Calculations with LDA in Quantum ESPRESSO are used to determine the pressure at which the mean nearest-neighbour distance of Mn3RhN (Pm-3m) equals 1.970 Å, within a tolerance of 0.001 Å. Each run must use one of the following settings: 0, 3, 6 and 12 GPa.

We begin at 6 GPa and obtain 1.980 Å.

The value obtained so far is too high. Since pressure usually brings the atoms closer together, the next run uses 12 GPa, which gives 1.970 Å.

The result falls within the tolerance, and the search stops after two runs.